The task: find the share of Mo replaced by Nb at which Mo (bcc) has a Young's modulus of 249.5 GPa, within 9.0 GPa. We use PET-OMAD-S in UPET 0.3.1 for each run. Pick from 0, 25, 50, 75 and 100 %. Those are the only settings we can run.

We start at 100 %. The result is 63.4 GPa. Since the first setting was at the end of the list and gave a value that is too low, the remaining settings all lie on one side. We take 75 %. The result is 102.7 GPa.

The value moved toward the target, but not all the way. The next setting is 50 %, further on. There we get 155.7 GPa. Draw a straight line through the last two results. It hits the target near 6 %. We run at 0 %, the closest setting we have, and get 247.5 GPa. That falls within the tolerance. We are done after four runs.